Selecting among crystals of three elements by mean nearest-neighbour distance

There are 9 crystals of three elements to choose from. The aim is a mean nearest-neighbour distance of 2.4846 Å, within 0.0200 Å. Candidates are calculated one after the other with PBE in VASP 6.6.1. The table below lists the mean atomic mass of each candidate. These values are already known.

| candidate | mean atomic mass (u) |
|---|---|
| TiVSi4 (P2/c) | 35 |
| Ti3AlN4 (Pm-3m) | 28 |
| SrCO3 (Pnma) | 30 |
| MgTeO (R3) | 56 |
| Ga2TeS (Pmn2_1) | 75 |
| YPdC2 (Amm2) | 55 |
| In4Au3P7 (R3m) | 91 |
| MgGeP2 (P3m1) | 40 |
| MnPdSb (half-Heusler) | 94 |

We use a rule from earlier results for crystals of three elements. In these crystals, the mean nearest-neighbour distance mostly rises with the mean atomic mass. So a higher mean atomic mass points to a larger mean nearest-neighbour distance.

First, SrCO3 is calculated. Its mean nearest-neighbour distance is 1.5427 Å.

This result is too low. A crystal with a higher mean atomic mass is tried next. That is MnPdSb, with a mean atomic mass of 94 u. It gives 2.6923 Å.

Drawing a straight line through the two latest results gives a mean atomic mass of about 82 u. The nearest candidate left is Ga2TeS, with a mean atomic mass of 75 u. Its result is 2.4336 Å.

The result is too low. The search moves to a higher mean atomic mass. The next candidate is In4Au3P7, at 91 u. It yields 2.4845 Å.

This is within the tolerance of the target. This crystal is the one we were looking for.